### Finding the biaxial strain in the (001) plane that gives LaH2 (fluorite) the wanted mean nearest-neighbour distance

Our goal here: a mean nearest-neighbour distance of 2.4278 Å for LaH2 (fluorite), within 0.0007 Å, by choosing the right biaxial strain in the (001) plane. All runs are done with PBEsol in the unnamed code. The settings we are able to run are -1, -0.5, 0, +0.5 and +1 %, and no others.

We start at 0 % and get 2.4228 Å.

We know that stretching a crystal usually moves its atoms apart. With the current value too low, that points towards +1 %, and the run there gives 2.4299 Å.

Drawing a straight line through the last two results, the target lies near +0.70 %. The nearest available setting, +0.5 %, gives 2.4263 Å.

Between +0.5 % and +1 % there is no further setting to try, and neither of them lands within the tolerance of the target. Of the two, +0.5 % comes closest with 2.4263 Å. If we draw a straight line between the results, 2.4278 Å is reached at about +0.71 %.